## Searching among films with (101) faces for a given ionisation energy

One at a time, 12 films with (101) faces are calculated with PBEsol in VASP until one has an ionisation energy of 5.469 eV, within 0.100 eV.

For each candidate, the band gap is known from earlier calculations:

```
candidate        crystal structure                    film  band gap (eV)
PtS(101)                  P4_2/mmc                   9.0 Å           0.30
ScVO4(101)                  I4_1/a                   8.8 Å           2.63
Pt3S2O(101)                      –   9 Å, O at the surface           0.27
MgTaNbO6(101)              P-42_1m                   8.4 Å           2.84
RbK2In3Te6(101)                  –   8 Å, K at the surface           1.36
SiO2(101)                   rutile                   9.0 Å           3.79
Sc2BiBrO4(101)              P4/mmm                   3.6 Å           2.39
ZnIn2Se4(101)                I-42m                   5.1 Å           1.39
TeO2(101)                 P4_32_12                   8.1 Å           2.29
TiO2(101)                 I4_1/amd                  14.0 Å           2.34
Ti2SO3(101)                      –  10 Å, S at the surface           1.52
SrCaF4(101)                 P4/mmm                   9.7 Å           6.48
```

For films with (101) faces, earlier results link a larger band gap to a higher ionisation energy in most cases, which guides the choice of candidate.

Calculated first, Sc2BiBrO4(101) gives 5.830 eV. The value is too high, so ZnIn2Se4(101) is tried next for its smaller band gap of 1.39 eV. It gives 6.194 eV. Moving to ZnIn2Se4(101) took the result away from the target, so the band gap is only a rough guide. The search goes on. Since the value is too high, Pt3S2O(101) is tried next for its smaller band gap of 0.27 eV. It gives 5.316 eV. A linear estimate from the last two results points to a band gap of about 0.47 eV. The nearest remaining candidate is PtS(101), at 0.30 eV, which gives 5.425 eV. The search therefore ends here with the crystal sought.